## A crystal with a set effective hole mass among crystals of space group C2/m

8 crystals of space group C2/m are candidates. Target effective hole mass: 0.91 mₑ, within 0.05 mₑ. Each is calculated in turn with MS2 in VASP 6.6.1. Structures were relaxed beforehand with PBEsol.

The table gives the band gap of each candidate, taken from earlier calculations.

```
candidate    band gap (eV)
GeSn3O8              1.264
Hf3GeO8              2.685
NaIn2AgS4            1.338
Si3GeO8              4.468
Sc2O3                4.230
Zr3GeO8              2.585
Ba2LaAg5S6           1.439
Ba2LaAg5Te6          0.870
```

Earlier results for crystals of space group C2/m show that those with a larger band gap mostly have a larger effective hole mass. This guides the choice.

Beginning with Hf3GeO8, the result is 1.95 mₑ. To bring the result down, Ba2LaAg5Te6 was tried, having a smaller band gap of 0.870 eV. It gives 0.38 mₑ. Linear estimate from the last two results: band gap about 1.483 eV. Closest remaining is Ba2LaAg5S6, at 1.439 eV, giving 0.86 mₑ. That meets the target. The search ends with this crystal after three runs.